We ask at which biaxial strain in the (0001) plane the mean nearest-neighbour distance of Fe4Si3Ge (R3) reaches 2.2989 Å, within 0.0020 Å, and answer this with calculations using PBE in SIESTA. Only the settings -2, -1, 0, +1 and +2 % enter the calculations, so the answer must come from among them.

At 0 %, the first calculation yields 2.3069 Å.

The current result is too high, and stretching a crystal usually moves its atoms apart. The next run therefore uses −1 % and yields 2.2987 Å.

With this result inside the tolerance, the search concludes.

An interpolation between the runs locates exactly 2.2989 Å near −0.98 %.